We want to know at which biaxial strain in the (010) plane the strain normal to the plane of MgCdF4 (Cmmm) comes to 0.8 %, give or take 0.1 %. The calculations were done with LDA in SIESTA 5.4.2. I should say that runs are possible at -3, -1.5, +1.5 and +3 % and at nothing in between.

The first setting tried was −1.5 %, and it gave 0.6 %.
The value so far is too low. Since a crystal that is stretched in a plane usually gets thinner across it, the next setting belongs on the side that corrects this, so I tried −3 %, which gives 1.3 %.
The two neighbouring settings −3 % and −1.5 % give results on either side of 0.8 %, and neither is within the tolerance. The better of them is −1.5 %, with 0.6 %. A straight line between the two results meets the target at about −1.9 %, which falls between the available settings.